A screen of crystals of space group I4mm by shear modulus

The target is a shear modulus of 24.50 GPa, within 6.00 GPa. There are 12 crystals of space group I4mm to choose from. Candidates are calculated one by one, using PBEsol in VASP 6.6.1.

For each candidate, the mean nearest-neighbour distance has already been calculated. The values are collected below.

```
candidate      mean nearest-neighbour distance (Å)
BaCa3Sb2O                                     2.75
TiAlIr                                        2.62
ZrHfN2O                                       2.02
K4Li4Se3S                                     2.79
TiWGe                                         2.71
Cs2SnBrCl5                                    2.74
AlNiAg                                        2.51
Ti2Al2RhIrRu2                                 2.60
ZrTiVN3                                       2.05
SnPb2Se2S                                     2.95
ZrHf2C2N                                      2.27
AlCoRu                                        2.49
```

Among crystals of space group I4mm, a larger mean nearest-neighbour distance mostly goes with a lower shear modulus. Earlier results show this. We use it to pick the next candidate.

TiWGe is calculated first. The result is 103.51 GPa.

That is too high. So the next crystal should have a larger mean nearest-neighbour distance. The choice is SnPb2Se2S, with a mean nearest-neighbour distance of 2.95 Å. It gives 29.99 GPa.

That is close enough to 24.50 GPa. So this crystal is the answer. It took two runs.